Calculations with MACE-MPA-0 in MACE were used to find the thickness of a film with (11-20) faces at which InAlN2 (P3m1) has a mean nearest-neighbour distance of 1.9123 Å, within 0.0010 Å. The calculations are limited to 5, 6.6, 8.3 and 9.9 Å.

At 9.9 Å, the first calculation gave 1.9326 Å. The search began at an extreme setting. That run gave a value above the target. All remaining candidates therefore lie on one side. The next run, at 8.3 Å, gives 1.9303 Å. A further step in the same direction, to 6.6 Å, gave 1.9181 Å. The direction was right, but the step too small. We therefore continued to 5 Å and obtained 1.9127 Å. This meets the tolerance. In total, the search required four runs.